This experiment searches 10 crystals of space group I2_12_12_1 for a maximum zone-centre phonon frequency without LO shift of 391.0 cm⁻¹, allowing 20.0 cm⁻¹ either way. Each candidate is calculated separately with MACE-MPA-0, using MACE 0.3.16. For each candidate, the table lists the bulk modulus obtained in earlier calculations.

```
candidate  bulk modulus (GPa)
ZnSiSbP                 65.25
MgZnGeO4               104.43
MgSiAsP                 75.88
AlAgSeS                 52.67
LaTiSe2N                80.79
GaAuAsCl                23.25
BeSnTeC                 62.30
ZnSiBiSb                47.05
GeSeS                   20.95
ZnSnAsP                 66.26
```

For crystals of space group I2_12_12_1, earlier results suggest that the bulk modulus and the maximum zone-centre phonon frequency without LO shift mostly rise together. Candidates with a higher bulk modulus are therefore expected to have a higher maximum zone-centre phonon frequency without LO shift.

The first candidate is GeSeS, with a maximum zone-centre phonon frequency without LO shift of 336.6 cm⁻¹. Since the value is too low, the next crystal should have a higher bulk modulus. The choice is GaAuAsCl, at 23.25 GPa, and it yields 250.2 cm⁻¹. This runs against the rule of thumb: the result for GaAuAsCl lies further from the target. The bulk modulus is therefore not the only thing that matters, and the search proceeds. Because the last result falls short of the target, ZnSiBiSb is taken next for its higher bulk modulus of 47.05 GPa. Its result is 298.8 cm⁻¹. The result lies below the target, which points to a higher bulk modulus. The next candidate is BeSnTeC, with 62.30 GPa, and it gives 692.7 cm⁻¹. From the last two points, a straight line suggests a bulk modulus of about 50.62 GPa. Among those left, AlAgSeS is closest at 52.67 GPa. Its result is 399.2 cm⁻¹. That is within the tolerance, so this is the crystal the search was meant to find.